### A search by longitudinal speed of sound among crystals of space group I-4

Which of these 10 crystals of space group I-4 has a longitudinal speed of sound of 4.80 km/s, within 0.10 km/s? Each candidate is calculated in turn, with PBEsol in VASP. We start from known values. Earlier calculations give the following volume per atom for the candidates:

| candidate | volume per atom (Å³) |
|---|---|
| ZnGa2Te4 | 29.589 |
| BeMoO4 | 19.726 |
| InTlAg2S4 | 24.374 |
| Si4PbC5 | 11.535 |
| AlInAg2Te4 | 31.429 |
| Ga4InN5 | 12.094 |
| ZnGa2S4 | 20.362 |
| AlGaS5 | 20.004 |
| Na2CuPS4 | 20.439 |
| ZnGa2Se4 | 23.521 |

For crystals of space group I-4, a larger volume per atom mostly goes with a lower longitudinal speed of sound. We use this to pick the next candidate.

1. Si4PbC5 is calculated first. It gives 8.52 km/s.
2. The last result is too high. So a crystal with a larger volume per atom is next: InTlAg2S4, with 24.374 Å³. It gives 3.78 km/s.
3. The last two results define a straight line. It meets the target near a volume per atom of 21.611 Å³. Closest left: Na2CuPS4, at 20.439 Å³, giving 4.24 km/s.
4. The value falls short. The choice moves to a smaller volume per atom: BeMoO4, at 19.726 Å³. It gives 7.09 km/s.
5. Too high. Next comes a crystal with a larger volume per atom, ZnGa2S4 (20.362 Å³). Result: 4.79 km/s.

The tolerance is met, so this is the crystal we wanted.